BeS (zinc blende): band gap as a function of pressure

This entry seeks the pressure at which BeS (zinc blende) has a band gap of 3.85 eV. A deviation of 0.01 eV is accepted. The runs use HSE06 in VASP 6.6.1. The structures used here come from an earlier relaxation with PBEsol. Only the settings 0, 3, 6 and 9 GPa are available for runs.

The search starts at 0 GPa. The value there is 4.05 eV. The first setting tried was the outermost one available. The value it produced was too high. Only one direction is left open. The next run uses 3 GPa and returns 3.98 eV.

Drawing a straight line through the last two results gives about 8.6 GPa. The closest setting available is 9 GPa. It yields 3.85 eV. This lies within the tolerance, and the search ends.